Which of 15 films with (100) faces has a work function of 4.318 eV within 0.030 eV? Candidates are calculated one at a time with PBE in GPAW. Candidate mean nearest-neighbour distances from earlier calculations are tabulated below.

```
candidate     crystal structure                   film  mean nearest-neighbour distance (Å)
Ir2B3(100)                 C2/m                 20.9 Å                               1.9881
Al2Ru(100)               I4/mmm                  9.5 Å                               2.5704
Ni2Cu5(100)                C2/m                  4.0 Å                               2.4356
PtSi(100)                  Pnma                  5.7 Å                               2.3942
NbReSi4(100)               C2/m                 15.9 Å                               2.5486
CoPtGe2(100)             Pmn2_1                  7.2 Å                               2.3767
CoCuGe2(100)             Pmn2_1                  3.5 Å                               2.3900
Ni2SiGe(100)             Pmn2_1                  3.4 Å                               2.2289
NbVAsP(100)                Imm2                 10.0 Å                               2.4400
Al5Co2(100)                C2/m                  4.2 Å                               2.5755
BaY2Si3(100)                  –  8 Å, Y at the surface                               2.7904
NiGe(100)                  Pnma                  8.1 Å                               2.3773
NiPtSi2(100)             Pmn2_1                  5.3 Å                               2.3093
Ni2WMo2(100)               C2/m                  7.9 Å                               2.5578
PdPtGe2(100)             Pmn2_1                  7.4 Å                               2.4938
```

For films with (100) faces, earlier results show that those with a larger mean nearest-neighbour distance mostly have a smaller work function. The next candidate is chosen on this basis.

The first candidate is NiGe(100), with a work function of 4.608 eV.

To bring the value down, a crystal with a larger mean nearest-neighbour distance is taken: NbReSi4(100), at 2.5486 Å. Its result is 5.085 eV.

The result for NbReSi4(100) moved away from the target, contrary to the rule of thumb. The mean nearest-neighbour distance is therefore not the only factor. The search continues. Since the value exceeds the target, BaY2Si3(100) is chosen next for its larger mean nearest-neighbour distance of 2.7904 Å. Result: 3.820 eV.

Since the value falls short of the target, Al2Ru(100) is chosen next for its smaller mean nearest-neighbour distance of 2.5704 Å. Result: 4.304 eV.

This crystal satisfies the requirement, so no further candidates are checked. Total: four runs.